Among 10 point defects in crystals that contain antimony, I looked for one with a maximum gap near the Fermi level of 0.37 eV, within 0.01 eV. I calculated the maximum gap near the Fermi level with LDA in GPAW 26.7.0, one candidate at a time. Earlier calculations give the change in volume per atom for all candidates. I list them below.

| candidate | crystal structure | defect | change in volume (%) |
|---|---|---|---|
| GaAlSb2 | P-4m2 | In-doped, cell of 32 atoms | 1.1 |
| AlSb | I-4m2 | 6.25% Sn, −1.5% biaxial strain in the (001) plane | 1.1 |
| Y3Au3Sb4 | I-43d | 16.7% Hg | 1.5 |
| IrSbS | Pmn2_1 | Se-doped, cell of 24 atoms | 1.0 |
| AlGa2Sb3 | C222_1 | 25% Mg | 2.3 |
| AlGaSbAs | P3m1 | Ge-doped, −2% biaxial strain in the (0001) plane, cell of 36 atoms | −0.1 |
| Al2BiSb | R3m | Se-doped, cell of 28 atoms | −0.6 |
| Sb2TeSe2 | R-3m | 12.5% Mg | −2.3 |
| B3SbAs2 | Imm2 | Te-doped, cell of 30 atoms | 1.9 |
| B2SbAs | R3m | Ge-doped, cell of 28 atoms | 3.7 |

For point defects in crystals that contain antimony, the earlier data suggest a pattern: the change in volume per atom and the maximum gap near the Fermi level mostly rise together. So when I needed a larger maximum gap near the Fermi level, I looked at candidates with a larger change in volume per atom.

1. First I calculated AlSb with 6.25% Sn and got 0.67 eV.
2. Too high. I picked Sb2TeSe2 with 12.5% Mg next, with a smaller change in volume per atom of −2.3 %, and obtained 0.38 eV.

With this result within the tolerance, the search is over after two runs, and this is the crystal I was after.